For CoNi3 (R-3m), the aim is a density of states near the Fermi level of 1.29 states/eV per atom, within 0.01 states/eV per atom, by adjusting the biaxial strain in the (0001) plane. Each run is calculated with PBEsol in SIESTA. Runs could be performed at -1.5, 0, +1.5 and +3 % and at no other settings.

The initial run at 0 % yields 1.23 states/eV per atom. Since the value is too low and one run leaves the direction open, the next run is at +1.5 %, giving 1.29 states/eV per atom. This falls within the tolerance, which concludes the search.